### Finding the pressure that gives Ba2SrHf3O9 (P4/mmm) a target density

Problem: find the pressure for which the density of Ba2SrHf3O9 (P4/mmm) is 8.237 g/cm³, within 0.010 g/cm³. Method: calculations with r2SCAN, carried out in VASP 6.6.1. Calculations can only be carried out at the following settings: 0, 1.5, 3, 4.5 and 6 GPa.

The first run, at 0 GPa, gives 8.102 g/cm³.

It is known that pressure raises the density. Since the value so far is too low, this points the search toward 3 GPa, and that setting gives 8.236 g/cm³.

The search is therefore complete after two runs, with the result within the tolerance.